Selection of a crystal with a given minimum direct gap from crystals of space group Cc

Among 15 crystals of space group Cc, one with a minimum direct gap of 0.5 eV ± 0.1 eV is to be found. PBE calculations in CP2K are made for one candidate at a time. The calculations were done on structures that had previously been relaxed with PBEsol.

For each candidate, the mean atomic mass is known beforehand. These values are listed here.

| candidate | mean atomic mass (u) |
|---|---|
| TiSiN2O | 23.99 |
| Ge2N2O | 37.85 |
| BaGa2O4 | 48.68 |
| GaCuSeS | 61.08 |
| Cd4SiS6 | 60.92 |
| In3AsP2 | 80.22 |
| Ga3P2N | 47.52 |
| BaPI | 98.40 |
| SiGeN2O | 28.95 |
| LiNbSO2 | 32.78 |
| GaCuTeSe | 84.96 |
| Al2InN3 | 35.13 |
| ZrSiN2O | 32.66 |
| SrGa2O4 | 41.58 |
| SiGe5P8 | 45.64 |

For crystals of space group Cc, earlier results indicate that the minimum direct gap is mostly smaller when the mean atomic mass is higher. This trend was applied when selecting candidates.

First, SiGeN2O is tried, giving 3.9 eV. The value lies above the target, and a candidate with a higher mean atomic mass is taken: GaCuTeSe (84.96 u), which gives 0.2 eV. Fitting a straight line to the last two results gives a mean atomic mass of about 80.42 u. So In3AsP2 is next, at 80.22 u. Its result is 0.3 eV. The value lies below the target, and a candidate with a lower mean atomic mass is taken: GaCuSeS (61.08 u), which gives 0.5 eV. The target of 0.5 eV is met within the tolerance, so this crystal is the one that was looked for.